Calculations with rVV10 in the unnamed plane-wave code were run one candidate at a time to find which of 12 molybdenum vacancies gives a defect formation energy of 5.5 eV within 0.1 eV.

Values of outward shift of the neighbours for all candidates, taken from previous calculations, were as follows.

```
candidate,crystal structure,defect,mean outward shift of neighbours (Å)
NbMoS4,P-6m2,"Mo vacancy, cell of 23 atoms",0.10
WMo3Te8,Imm2,"Mo vacancy (site 1 of 2), cell of 23 atoms",-0.05
WMoTeSe3,Cm,"Mo vacancy (next to 4 Se and 2 Te), cell of 23 atoms",-0.05
MoO3,P2_1/m,"Mo vacancy, cell of 31 atoms",-0.56
WMoTe3S,P3m1,"Mo vacancy, cell of 23 atoms",-0.01
MoSe2,R3m,"Mo vacancy, cell of 35 atoms",-0.02
WMoTe4,P-6m2,"Mo vacancy, cell of 23 atoms",-0.05
Mo4Te7Se,Cm,"Mo vacancy (site 4 of 4), cell of 23 atoms",-0.03
Mo2SeS3,Pm,"Mo vacancy (next to 4 S and 2 Se), cell of 35 atoms",0.00
MoSeS,Pnma,"Mo vacancy, cell of 23 atoms",0.03
MoTe2,R3m,"Mo vacancy, cell of 35 atoms",-0.15
WMo3Te5S3,Cm,"Mo vacancy (site 1 of 3), cell of 23 atoms",-0.01
```

The candidates were ordered using a trend found in earlier results for molybdenum vacancies: those with a larger outward shift of the neighbours mostly had a higher defect formation energy.

The initial candidate, the Mo vacancy in MoSeS, yielded a defect formation energy of 4.9 eV. Since the value fell short of the target, the Mo vacancy in NbMoS4 was chosen for its larger outward shift of the neighbours of 0.10 Å. The result was 5.5 eV. This crystal fulfilled the target, 5.5 eV, and the search ended after two runs.